At which pressure does the change in volume per atom of GaInP2 (Cm) reach -1.3 %, within 0.1 %? Calculations with PBEsol in VASP answer this. Runs can only be done at 0.5, 1, 1.5 and 2 GPa. Nothing in between is available.

Starting at 1.5 GPa, the calculation returns -1.9 %. With the value too low and no trend from one run, the next calculation at 2 GPa gives -2.5 %. A straight line through the two latest runs crosses the target at about 1.00 GPa. The run at 1 GPa, nearest to this, gives -1.3 %. This lies within the tolerance, and the search ends.